### Screening crystals that contain hafnium for a target formation energy

Question: which of 14 crystals that contain hafnium has a formation energy of -2.54 eV/atom, within 0.09 eV/atom? The formation energy is calculated with r2SCAN+rVV10 in the unnamed code, one candidate at a time.

Earlier calculations give the mean nearest-neighbour distance of each candidate:

| candidate | structure | mean nearest-neighbour distance (Å) |
|---|---|---|
| HfSi2GeO8 | Pmm2 | 1.7942 |
| Sr2HfGeO6 | Fm-3m | 2.0840 |
| MgHfO3 | R3c | 2.0297 |
| HfSe2 | CdI2 type | 2.6686 |
| Hf3MoS8 | P-3m1 | 2.5109 |
| Ba2HfTiO6 | Fm-3m | 2.1728 |
| HfCdN2 | I4_1/amd | 2.2103 |
| Hf4C3O | Cmmm | 2.2763 |
| Zr2Hf3Se10 | P-3m1 | 2.6780 |
| Hf4Se3S5 | Cm | 2.5680 |
| Hf2SeS3 | P-3m1 | 2.5633 |
| HfNbPb2O6 | P4/mmm | 2.2007 |
| Y2HfSiO7 | Cm | 1.8473 |
| HfGe5N4O6 | Cm | 1.8969 |

Earlier results for crystals that contain hafnium show that a larger mean nearest-neighbour distance mostly goes with a higher formation energy, which guides the choice.

Hf3MoS8 comes first. Its formation energy is -1.55 eV/atom. The result is too high. Next comes Ba2HfTiO6, whose mean nearest-neighbour distance is smaller (2.1728 Å). It gives -3.61 eV/atom. The linear estimate from the last two results is a mean nearest-neighbour distance of about 2.3484 Å. The closest remaining candidate is Hf4C3O, at 2.2763 Å: -1.62 eV/atom. A straight line through the last two results puts the target at a mean nearest-neighbour distance of about 2.2285 Å. Of those left, HfCdN2 comes nearest (2.2103 Å) and gives -0.98 eV/atom. Moving away from the target, HfCdN2 shows that mean nearest-neighbour distance is not the only factor. The search goes on. To come down, the next choice is HfNbPb2O6, whose mean nearest-neighbour distance of 2.2007 Å is smaller. It gives -2.48 eV/atom. This crystal fits the target, so the search stops here.